Goal: among 10 crystals of space group Pnma, one with a volume per atom of 12.2 Å³, within 0.6 Å³. The volume per atom is calculated per candidate with r2SCAN in the unnamed code. Below, the candidates are listed with their known mean atomic mass.

```
candidate  mean atomic mass (u)
CaF2                         26
TlAgS                       115
NiGe                         66
GaHO2                        26
PbCl2                        93
TlAgTe                      147
TiSi                         38
PbF2                         82
PbBr2                       122
WO3                          58
```

For crystals of space group Pnma, earlier results link a higher mean atomic mass to a larger volume per atom in most cases. The choice of candidates follows this rule.

Starting with NiGe, we get 13.3 Å³.

The result exceeds the target. We pick a crystal with a lower mean atomic mass, WO3 at 58 u, and obtain 13.0 Å³.

Drawing a straight line through the last two results gives a mean atomic mass of about 37 u for the target. Next, then, is TiSi (38 u), with 14.7 Å³.

TiSi does not follow the rule of thumb: its result lies further from the target. Other factors besides the mean atomic mass matter, so we continue. Since the value is above the target, the next choice is CaF2, whose mean atomic mass is lower at 26 u. The result is 12.3 Å³.

The search ends with this crystal, which meets the target after four runs.